# Finding the biaxial strain in the (001) plane that gives MoGe (P2_13) a wanted volume per atom

The question here concerns MoGe (P2_13): what biaxial strain in the (001) plane brings its volume per atom to 16.07 Å³, give or take 0.03 Å³? Calculations with PBE, carried out in VASP 6.6.1, provide the answer. In answering it, we can draw only on calculations at -1, 0, +1 and +2 %, the settings at which runs are possible.

The search opens with a run at 0 %, and the result is 15.63 Å³. The result up to this point is too low. It is known that stretching a crystal usually gives it more volume, so the setting has to be shifted accordingly, and with +1 % the calculation gives 15.85 Å³. The linear estimate based on the two most recent runs is about +2.0 %. Since +2 % is the nearest setting available, we calculate there and find 16.07 Å³. This meets the target of 16.07 Å³ within the tolerance, and so the search is finished.

The table below lists all of the runs described above, in the order in which they were made.

| strain (%) | volume per atom (Å³) |
|---|---|
| 0 | 15.63 |
| 1 | 15.85 |
| 2 | 16.07 |